This part looks for the biaxial strain in the (001) plane that gives YScGa2O6 (P2_1/c) a mean nearest-neighbour distance of 1.900 Å, within 0.001 Å. All runs use SevenNet-0 in SevenNet. We can only run the calculation at -3, -2, -1 and 0 %.

The first run, at 0 %, gives 1.924 Å. With the value too high at this point, the physics helps: stretching a crystal usually moves its atoms apart. Following that, the next setting is -2 %, which gave 1.908 Å.

The linear estimate from the last two runs is about -3.0 %. The nearest setting we can use is -3 %, and it gives 1.900 Å. That is within the tolerance, so the search stops here.